**Searching among crystals that contain rhenium for a given density**

We have 11 crystals that contain rhenium and want one with a density of 5.72 g/cm³, allowing 0.10 g/cm³. Calculations with PBE+D3(BJ) in VASP are made for one candidate at a time.

Each candidate's mean atomic mass is already available. The table below collects these values.

| candidate | structure | mean atomic mass (u) |
|---|---|---|
| Re2SeS3 | P3m1 | 91 |
| NbReMo2S8 | Imm2 | 61 |
| ReWMo2S8 | Cm | 68 |
| ReWMo2S8 | P-6m2 | 68 |
| ReW2MoS8 | Cm | 76 |
| Ta2ReMoS8 | Pmm2 | 75 |
| Re2W2TeSe7 | P3m1 | 118 |
| Re4TeSe4S3 | Cm | 107 |
| TaReSe4 | P-6m2 | 114 |
| Re2TeSe3 | P3m1 | 123 |
| VReSe2S2 | P3m1 | 77 |

Earlier results for crystals that contain rhenium show that those with a higher mean atomic mass mostly have a higher density. We use this to guide the choice.

The search opens with Re2TeSe3. Its density is 9.95 g/cm³. This is too high, so we turn to a crystal with a lower mean atomic mass: NbReMo2S8, whose mean atomic mass is 61 u. It gives 5.77 g/cm³. This is the crystal we were looking for, and the search ends here after two runs.